At what biaxial strain in the (001) plane does the density of InSnBrO3 (Pmmm) reach 5.869 g/cm³, to within 0.010 g/cm³? This is answered with a series of MACE-MPA-0 calculations in MACE 0.3.16. Only the settings 0, +0.8, +1.6 and +2.4 % are available for runs in this workflow.

We start at +2.4 %, which gives 5.790 g/cm³. At this point the result is too low. It is known that stretching a crystal usually lowers its density, so the search moves to +0.8 %, obtaining 5.955 g/cm³. The last two runs, joined by a straight line, point to about +1.63 %. Running at the nearest available setting, +1.6 %, gives 5.872 g/cm³. With this value inside the tolerance, the workflow finishes.